To find a crystal among 10 crystals of space group P-6m2 with a mean nearest-neighbour distance of 2.32 Å, within 0.02 Å, the candidates were calculated one by one with PET-OMat-S, using UPET 0.3.1. The table below gives the mean atomic mass of every candidate, which was known beforehand.

```
candidate    mean atomic mass (u)
In2AgAuPd2                    125
HfSiN2                         59
FeNiIr2                       125
CdNi6Hg2Pb3                   124
Co3NiCu3Hg                     78
Mn4Sb3As                       82
Ti2MoSiC2                      41
RbCa4AsO3                      41
Fe3Pd                          68
NbWB4                          53
```

The choice was guided by earlier results for crystals of space group P-6m2, in which a higher mean atomic mass mostly went with a larger mean nearest-neighbour distance. The calculation for Co3NiCu3Hg, the first candidate, gave 2.51 Å. Since the result was too high, the next candidate was chosen with a lower mean atomic mass. This was NbWB4 (53 u), which gave 1.95 Å. A straight line through the last two results placed the target at a mean atomic mass of about 70 u. Of the remaining candidates, Fe3Pd came nearest, with 68 u, and gave 2.44 Å. A linear estimate from the last two results put the target near a mean atomic mass of 64 u. The closest remaining candidate was HfSiN2 (59 u), which gave 2.13 Å. The closest value obtained was 2.44 Å, for Fe3Pd. The results up to that point, read together with the rule used to choose candidates, indicated that the wanted crystal would have a mean atomic mass between 59 u and 68 u. Because no remaining candidate had a mean atomic mass within that range, the search was concluded after four runs without a match.